This search went through 11 sheets that contain bromine to find one with a minimum direct gap of 2.09 eV, within 0.10 eV, with the minimum direct gap obtained for each candidate in turn from r2SCAN calculations in the unnamed code. For each candidate, the mean nearest-neighbour distance was available from previous calculations. These values are listed here.

| candidate | mean nearest-neighbour distance (Å) |
|---|---|
| VBiBr2N2 | 2.20 |
| Co2Br3Cl3 | 2.31 |
| MgZnBr4 | 2.64 |
| Pb2BrN | 2.45 |
| CdBr2 | 2.79 |
| MgHgBr4 | 2.72 |
| Sn2BrN | 2.37 |
| IrBr3 | 2.50 |
| Ge2BrN | 2.15 |
| MgCdBr4 | 2.71 |
| MoTe4Br | 2.76 |

Among sheets that contain bromine, earlier results indicated that the minimum direct gap was mostly larger where the mean nearest-neighbour distance was larger. The search was guided by this.

1. The first candidate was CdBr2, whose minimum direct gap came out at 3.97 eV.
2. That was too high, so a crystal with a smaller mean nearest-neighbour distance came next: Pb2BrN, whose mean nearest-neighbour distance was 2.45 Å. It gave 1.39 eV.
3. Drawing a straight line through the last two results gave a mean nearest-neighbour distance of about 2.54 Å for the target. We chose IrBr3, whose mean nearest-neighbour distance of 2.50 Å was nearest among those left, and obtained 2.14 eV.

That result matched 2.09 eV within the tolerance, so the search stopped after three runs.